Lattice parameter a among crystals of space group I-42m

The aim is to identify, among 16 crystals of space group I-42m, a crystal with a lattice parameter a within 0.060 Å of 5.361 Å. The lattice parameter a is obtained with SevenNet-0+D3(BJ) in SevenNet for a single candidate at a time.

As a guide, the table below gives the mean atomic mass, which is known for every candidate:

| candidate | mean atomic mass (u) |
|---|---|
| Mg2GaAgSe4 | 67.8 |
| YScAl2O6 | 28.4 |
| Zr3HfSe8 | 90.3 |
| Zr2HfTiO8 | 44.7 |
| Li3PSe4 | 46.0 |
| LaLuAl2O6 | 46.4 |
| LuYAl2O6 | 41.4 |
| Cu2HgGeS4 | 66.1 |
| ZnGa2SiAs4 | 66.6 |
| CdCu2SiTe4 | 97.2 |
| ZrHf2SnSe8 | 99.9 |
| ZnAl2SiAs4 | 55.9 |
| ZrHf2SnS8 | 68.6 |
| GaAl3N4 | 25.8 |
| LaScAl2O6 | 33.4 |
| LaAl2BiO6 | 49.8 |

Within crystals of space group I-42m, earlier calculations show that a larger lattice parameter a mostly accompanies a higher mean atomic mass. Candidates are chosen with this in mind.

1. For CdCu2SiTe4, the first candidate, the calculation yields 6.236 Å.
2. Being too high, this result points to a crystal with a lower mean atomic mass. The choice falls on Cu2HgGeS4 (66.1 u), which yields 5.538 Å.
3. According to a linear estimate, a mean atomic mass of approximately 58.2 u should meet the target. The nearest of the remaining crystals is ZnAl2SiAs4, whose mean atomic mass is 55.9 u, and the calculation gives 5.649 Å.
4. For ZnAl2SiAs4, the value departs from the target rather than approaching it, which shows that the mean atomic mass is not all that matters. The search goes on. Being too high, this result points to a crystal with a lower mean atomic mass. The choice falls on Zr2HfTiO8 (44.7 u), which yields 5.051 Å.
5. On a linear estimate from the two most recent results, the target corresponds to a mean atomic mass near 50.5 u. The closest remaining candidate is LaAl2BiO6, at 49.8 u. Its result is 5.326 Å.

Since this result is within the tolerance, the crystal in question is the one looked for.